Calculations with PBE in GPAW 26.7.0 were used to find the biaxial strain in the (001) plane at which the minimum direct gap of Sr2TiSnO6 (I4/m) came to 3.140 eV, to within 0.020 eV. Runs were available for -2.4, -1.2, 0, +1.2 and +2.4 %, and only for these.

The first run, at 0 %, gave 2.912 eV. Too low so far. The direction could not be told from one run, so a run at -2.4 % was added, which gave 3.128 eV. The result lay within the tolerance of the target, so no further runs were made.